Target: a volume per atom of 11.11 Å³, within 0.02 Å³, for Mo2Si5C7 (R3m). Setting varied: pressure. Method: SevenNet-l3i5 in SevenNet 0.13.0. The accessible settings are limited to 0, 2, 4 and 8 GPa.

A first calculation at 0 GPa returns 11.21 Å³. So far the result is too high. Because pressure lowers the volume per atom, the search moves to 2 GPa. The result there is 11.10 Å³. The result lies close enough to 11.11 Å³, within the tolerance, and the search is complete.